## Setting the band gap of BaZrO3 (cubic perovskite) through adjustment of the pressure

Using FLEUR with PBEsol, a series of runs is made to locate the pressure at which the band gap of BaZrO3 (cubic perovskite) matches 3.133 eV to within 0.007 eV. Structural relaxation was carried out separately, with PBE, before the present calculations were run. Runs may be carried out at 0, 3, 6 and 12 GPa, and at no other settings.

The first run, at 0 GPa, gives 3.089 eV. The first run was made at one end of the range of settings, and its value came out too low. Only settings on one side of it therefore remain, so 3 GPa was run next, giving 3.132 eV. With this the target of 3.133 eV is met to within tolerance, and no further runs are needed.